Problem: find the strain along [100] under uniaxial stress at which the volume per atom of Ti5NbC3N3 (Cm) reaches 9.972 Å³ within 0.006 Å³. The volume per atom is calculated with r2SCAN in VASP 6.6.1. Runs can be performed at -2.4, -1.6, -0.8 and 0 %, and at no other setting.

The search begins at 0 %, where the value obtained is 10.056 Å³.

The current result is too high, and stretching a crystal usually gives it more volume. The search therefore moves to −0.8 %. Result: 10.012 Å³.

A straight line through the last two runs reaches the target at about −1.53 %. The nearest available setting is −1.6 %, which gives 9.969 Å³.

The deviation from 9.972 Å³ is within the tolerance. The search is complete after three runs.